AuSn8Sb (C222): setting the strain normal to the plane through the choice of biaxial strain in the (001) plane

I searched for the biaxial strain in the (001) plane that gives AuSn8Sb (C222) a strain normal to the plane of 0.79 %, accepting a deviation of 0.20 %. All runs used PBEsol with SIESTA. It should be said that the calculations are restricted to -1.5, -0.75, +0.75 and +1.5 %.

At -1.5 %, the calculation gives 1.81 %.

Because a crystal that is stretched in a plane usually gets thinner across it, and the current value is too high, the appropriate next step is +0.75 %. The run there gives -0.90 %.

Linearly, the target would be reached at about -0.65 %. The nearest setting available is -0.75 %, and it yields 0.83 %.

This agrees with 0.79 % within the tolerance, so no further runs are needed.